Among 10 crystals that contain phosphorus, which one reaches a bulk modulus of 61 GPa within 2 GPa? SevenNet-0 calculations in SevenNet test one candidate at a time. The following table lists the mean nearest-neighbour distance for every candidate, taken from earlier calculations.

| candidate | structure | mean nearest-neighbour distance (Å) |
|---|---|---|
| In8Sb3As2P3 | Pm | 2.6514 |
| Rb2NbAsP | Immm | 2.7973 |
| Li3P | Fm-3m | 2.5783 |
| Al5AsP2N2 | R3m | 2.1180 |
| Sr4P2O | I4/mmm | 2.6970 |
| Al4BP5 | Cm | 2.2314 |
| BaFe2AsP | I4mm | 2.4550 |
| Ga2In3P5 | R3m | 2.4641 |
| B6Sb2AsP3 | Pm | 2.0397 |
| LuScPCl | R3m | 2.6492 |

Earlier results for crystals that contain phosphorus show that those with a larger mean nearest-neighbour distance mostly have a lower bulk modulus. This guides the choice among the candidates.

The search starts with Al4BP5, which gives 98 GPa. Too high, so the search moves to a larger mean nearest-neighbour distance. The choice is Li3P, with 2.5783 Å, which gives 36 GPa. The last two results, joined by a straight line, call for a mean nearest-neighbour distance near 2.4384 Å. Among those left, BaFe2AsP (2.4550 Å) is closest. It gives 65 GPa. By a linear estimate, the target lies at a mean nearest-neighbour distance of about 2.4720 Å. The next candidate is Ga2In3P5, nearest at 2.4641 Å, with a result of 60 GPa. The result lies within the tolerance, so this crystal is the one sought. The search took four runs.